Among 13 crystals that contain hafnium, we looked for a crystal whose formation energy came to -1.95 eV/atom, to within 0.20 eV/atom, running r2SCAN in VASP 6.6.1 for one candidate at a time. Earlier calculations had already given us the mean nearest-neighbour distance of all the candidates. They are listed here.

```
candidate,structure,mean nearest-neighbour distance (Å)
HfNbN2,P-3m1,2.219
Hf2TiVMo8,P-4m2,2.777
Hf5NbC3,P31m,2.242
HfGeSn2Sb4,Cm,2.718
HfPbBi2O6,Pmm2,2.131
ZrHfTi2N4,Cm,2.150
Sr3ZrHfO7,I4mm,2.191
Hf4Ta2NbC7,C2/m,2.259
Y4Zr3HfO14,R-3m,2.126
Hf2GaPt,Pmmm,2.892
HfVMo2O8,C222,1.977
ZrHfW2N4,I-4m2,2.192
HfAg3,Cu3Au type,2.970
```

Among crystals that contain hafnium, earlier results showed a larger mean nearest-neighbour distance mostly going with a higher formation energy, and that guided which candidate we picked. The search began with HfVMo2O8, at -2.57 eV/atom. With the result below the target, we chose HfPbBi2O6, which had a larger mean nearest-neighbour distance at 2.131 Å, and got -1.85 eV/atom. So HfPbBi2O6 met the target, at -1.85 eV/atom.